Which pressure gives Ti2GeC (P6_3/mmc) a basal-plane phonon-limited resistivity at 300 K of 11.81 μΩ cm, within 0.20 μΩ cm? Each run is a PBEsol calculation in the unnamed code. The available settings are 0, 3, 6, 9 and 12 GPa, and no runs can be made at other values.

At 0 GPa the calculation gives 14.95 μΩ cm. With the first run at one end of the range and its value too high, there is only one direction left to search. 6 GPa comes next and yields 13.19 μΩ cm. A straight line through the last two runs reaches the target at about 10.7 GPa. Nearest available setting: 12 GPa, giving 11.86 μΩ cm. This is within the tolerance, so the search ends.